At what pressure would the lattice parameter a of K5ICl4 (R-3m) reach 4.39 Å, within 0.01 Å? Calculations with PBEsol in VASP 6.6.1 were used to find out. Only a fixed set of settings was available for the simulations: 0, 1, 2 and 4 GPa.

The first run, at 0 GPa, gave 4.52 Å. With the current value too high, the search drew on a basic fact: pressure usually shortens the lattice parameters. Following it, the next run was made at 1 GPa and gave 4.44 Å.

Fitting a straight line to the last two runs gave an estimate of about 1.6 GPa. The closest available setting was 2 GPa, and it yielded 4.38 Å. The value was within the tolerance of the target, which ended the search after three runs.